### MgSe (rock salt): dependence of the mean nearest-neighbour distance on biaxial strain in the (111) plane

Target: a mean nearest-neighbour distance of 2.7815 Å (tolerance 0.0020 Å) for MgSe (rock salt), adjusted through the biaxial strain in the (111) plane. Method: MACE-MPA-0, MACE. Within this data set, the setting takes the values -1.2, 0, +1.2 and +2.4 % only.

A first run was made at 0 %. It gives 2.7502 Å. The result is too low. The side of the next step is fixed by the fact that stretching a crystal usually moves its atoms apart, and the run at +2.4 % gave 2.7825 Å. This meets the target within the tolerance, so the search terminates. An interpolation between the runs gives about +2.33 % as the setting for exactly 2.7815 Å.